Finding the number of layers that gives WSeS (R3m) the required band gap

To find the number of layers that gives WSeS (R3m) a band gap of 1.962 eV (within 0.090 eV), we ran a series of SCAN calculations in VASP. Before these calculations, all structures had been relaxed with PBE+D3(BJ). For this question, the choice is limited to 1, 2, 3 and 5 layers, since those are the only settings at which runs are possible.

A first calculation at 3 layers returns 0.592 eV. That is too low, and a single run does not tell us which way to move. A second run at 2 layers gives 1.188 eV.

Right direction, not far enough. At 1 layer, further along, we get 1.899 eV. That result is close enough to the target, and the search ends.